Runs with PBE in CP2K 2026.2 are to find the biaxial strain in the (010) plane at which the minimum direct gap of Nb2O5 (Pbam) is 2.475 eV, within 0.006 eV. The settings are limited to -0.75, 0, +0.75 and +1.5 %.

First run at 0 %: 2.510 eV. Too high. A second run at -0.75 % shows which way to go. It gives 2.552 eV.

By a linear estimate the target lies at about +0.62 %. Next run at +0.75 %, the nearest setting: 2.472 eV. This lies within tolerance. No further runs are needed.